Here the search runs over 9 films that contain magnesium, seeking a surface energy of 0.66 J/m² within 0.05 J/m². We compute one candidate at a time, with r2SCAN in VASP 6.6.1. We already have the mean nearest-neighbour distance for each candidate from previous calculations:

```
candidate          crystal structure    film  mean nearest-neighbour distance (Å)
MgReN2(11-20)               P6_3/mmc   5.8 Å                                2.011
Mg2Cu2SnSb(100)               Pmn2_1   8.7 Å                                2.613
MgGeN2(11-20)                    R3m   4.8 Å                                1.835
Cs2MgCdBr6(10-10)              P-3m1  19.7 Å                                2.912
MgHf2O5(001)                    Cmcm  15.5 Å                                1.972
MgSnAs2(110)                   I-42d  10.8 Å                                2.585
MgBe2As2(11-20)                P-3m1   7.5 Å                                2.320
MgCd2Te2Se(010)                   Cm   9.0 Å                                2.647
MgS(10-10)                  wurtzite  10.5 Å                                2.384
```

The choice is guided by what earlier results show for films that contain magnesium, namely that a larger mean nearest-neighbour distance mostly comes with a lower surface energy.

Our first choice is MgBe2As2(11-20). Its surface energy is 0.76 J/m². The value exceeds the target, so we turn to a crystal with a larger mean nearest-neighbour distance. For MgS(10-10), at 2.384 Å, the result is 0.64 J/m². So this crystal is the answer, matching 0.66 J/m² closely enough.